Which crystal to pick among crystals of three elements for a target formation energy

This entry follows a search among 16 crystals of three elements for a formation energy of −2.25 eV/atom, to within 0.10 eV/atom. Each candidate was calculated in turn with PBEsol in VASP 6.6.1.

The table lists the volume per atom of the candidates, as obtained in earlier calculations.

| candidate | volume per atom (Å³) |
|---|---|
| PbGeO3 (cubic perovskite) | 11.336 |
| CaMnSn (P4/nmm) | 23.782 |
| CuPd2Ge (Heusler) | 13.672 |
| Co3Ni2Pt3 (Pmm2) | 12.300 |
| Co3PtSi8 (Pmmm) | 13.255 |
| EuZnSb (P6_3/mmc) | 24.300 |
| Mg3CdO4 (P-43m) | 12.897 |
| Al4Ni2Mo3 (C222) | 13.976 |
| Al5As2P3 (Cm) | 21.406 |
| TaNbB2 (Amm2) | 11.162 |
| Ga3Sb2P (I-4m2) | 25.542 |
| Li8ZrO6 (R-3) | 8.840 |
| AlAgSn (I4mm) | 19.707 |
| Si4Sn3Pb9 (P3m1) | 33.724 |
| AlPO4 (Pnma) | 9.926 |
| AlCoAg (half-Heusler) | 16.462 |

Earlier results for crystals of three elements show that those with a larger volume per atom mostly have a higher formation energy. This guides the choice of the next candidate.

The first candidate is Al4Ni2Mo3, whose formation energy comes out at −0.02 eV/atom.

Above the target, so the search turns to a smaller volume per atom. For Li8ZrO6, with a volume per atom of 8.840 Å³, the result is −2.28 eV/atom.

So this is the crystal we were after, and no further candidates need checking.